### Picking one of the selenium-doped crystals that contain tellurium by its maximum gap near the Fermi level

Here is our question. Which of 10 selenium-doped crystals that contain tellurium has a maximum gap near the Fermi level of 0.98 eV, within 0.05 eV? We calculate the maximum gap near the Fermi level for one candidate at a time, using PBEsol in the unnamed plane-wave code. Earlier calculations give the change in volume per atom of each candidate. The table below lists these values.

| candidate | crystal structure | defect | change in volume (%) |
|---|---|---|---|
| CsRbIn2Te4 | C2 | Se-doped, cell of 32 atoms | -0.8 |
| ZnTe | P6_422 | Se-doped, cell of 24 atoms | -1.7 |
| CdTe | zinc blende | Se-doped, cell of 32 atoms | -1.2 |
| MgTe | NiAs type | Se-doped, cell of 48 atoms | -0.9 |
| TaCu3Te4 | P-43m | Se-doped, cell of 32 atoms | -0.8 |
| MgCd2Hg2Te5 | I-4m2 | Se-doped, cell of 30 atoms | -1.2 |
| CdCu2SiTe4 | I-42m | Se-doped, cell of 32 atoms | -1.3 |
| Ga2TeS2 | I4_1md | Se-doped, cell of 30 atoms | -0.6 |
| LaBiTe2O | P4/nmm | Se-doped, cell of 30 atoms | -1.2 |
| NbAu3Te4 | P-43m | Se-doped, cell of 32 atoms | -0.6 |

We can use earlier results for selenium-doped crystals that contain tellurium. In these, a larger change in volume per atom usually comes with a larger maximum gap near the Fermi level. So the change in volume per atom helps us choose. The first candidate is Se-doped MgCd2Hg2Te5. Its maximum gap near the Fermi level comes out as 0.25 eV. This falls short of the target. Next we look for a larger change in volume per atom. We take Se-doped TaCu3Te4, whose change in volume per atom is -0.8 %. It yields 0.99 eV. That is a match. The crystal meets the target of 0.98 eV, and the search ends after two runs.